Using VASP 6.6.1 at the PBE level, I search for the pressure that brings the minimum optical phonon frequency of NaLiBrCl (R3m) to 88.4 cm⁻¹, with a tolerance of 0.7 cm⁻¹. Only the settings 0, 0.5, 1 and 1.5 GPa could be computed, so the answer has to be chosen from among them.

My first run, at 0 GPa, gives 78.8 cm⁻¹. My first result, obtained at one limit of the settings, was below the target. With only one direction left to explore, I ran 0.5 GPa next and obtained 83.7 cm⁻¹. The last two runs, joined by a straight line, put the target at roughly 0.98 GPa. At 1 GPa, the nearest available setting, I find 88.0 cm⁻¹. The result agrees with 88.4 cm⁻¹ within the tolerance, which concluded the search. In total I made three runs.

For completeness, I list every run in the sequence in which it was carried out.

```
pressure (GPa)  min. optical phonon at Γ (cm⁻¹)
0                                          78.8
0.5                                        83.7
1                                          88.0
```